Adjusting the strain along [100] under uniaxial stress to set the maximum zone-centre phonon frequency without LO shift of SiO2 (rutile)

We sought the strain along [100] under uniaxial stress at which the maximum zone-centre phonon frequency without LO shift of SiO2 (rutile) reaches 942.9 cm⁻¹, within 2.0 cm⁻¹, using PBEsol calculations in Quantum ESPRESSO 7.5. Runs can be carried out only at -3, -1.5, 0, +1.5 and +3 %, with no intermediate settings.

The first run, at 0 %, gives 926.4 cm⁻¹.

This is too low, and since a single run does not show which direction to take, a second run was made at −3 %, giving 942.7 cm⁻¹.

The value is within the tolerance, which ends the search.